We look for the biaxial strain in the (0001) plane at which Hg4Se3S (P3m1) has a density of 7.70 g/cm³, within 0.02 g/cm³. The runs use PBEsol in VASP 6.6.1. Runs can be carried out at -2.4, -1.2, 0, +1.2 and +2.4 % and at no other setting.

At 0 %, the first run yields 7.90 g/cm³. With the value too high, the next setting is chosen on the side indicated by physics: stretching a crystal usually lowers its density. This gives +1.2 %, with the result 7.79 g/cm³. Fitting a straight line to the last two runs gives roughly +2.2 %. The closest setting is +2.4 %, where the value is 7.69 g/cm³. The tolerance is met, so no further run is needed.